# Which of the films with (11-20) faces has the wanted minimum direct gap?

In this exercise we search among 12 films with (11-20) faces for one whose minimum direct gap is 1.09 eV within 0.10 eV. Each candidate is calculated in turn with r2SCAN+D3(BJ)-ATM in the unnamed code.

The table below lists, for each candidate, the mean nearest-neighbour distance obtained in earlier calculations.

| candidate | crystal structure | film | mean nearest-neighbour distance (Å) |
|---|---|---|---|
| AlGaCu2O4(11-20) | P-3m1 | 5.9 Å | 1.8230 |
| MgZn2O3(11-20) | P3m1 | 4.9 Å | 1.8835 |
| LaAlO3(11-20) | R-3c | 10.7 Å | 1.9680 |
| Ga2BSbAs2(11-20) | P3m1 | 9.7 Å | 2.2680 |
| GaIn4P5(11-20) | R3m | 4.1 Å | 2.4269 |
| Ga2SbP(11-20) | R3m | 4.1 Å | 2.3714 |
| MgZnO2(11-20) | R-3m | 6.0 Å | 1.9902 |
| KSrCO3F(11-20) | P-6m2 | 5.2 Å | 1.8215 |
| KCaCO3F(11-20) | P-6m2 | 5.2 Å | 1.7686 |
| In4CdSb4S(11-20) | R3m | 9.1 Å | 2.7131 |
| AlGaInP3(11-20) | P3m1 | 7.9 Å | 2.3603 |
| InP(11-20) | wurtzite | 8.4 Å | 2.5141 |

For films with (11-20) faces, earlier results indicate that mean nearest-neighbour distance and minimum direct gap mostly run against each other. A larger mean nearest-neighbour distance tends to mean a smaller value of minimum direct gap, and we let this steer the search.

The search opens with AlGaCu2O4(11-20), whose minimum direct gap is 1.32 eV. Since the result is too high, we choose MgZn2O3(11-20), whose mean nearest-neighbour distance of 1.8835 Å is larger. The calculation gives 2.35 eV. With MgZn2O3(11-20) the value moved the wrong way, which shows that the mean nearest-neighbour distance is not the only thing that matters. We carry on. Since the result is too high, we choose Ga2BSbAs2(11-20), whose mean nearest-neighbour distance of 2.2680 Å is larger. The calculation gives 1.07 eV. This crystal is therefore the one we were looking for.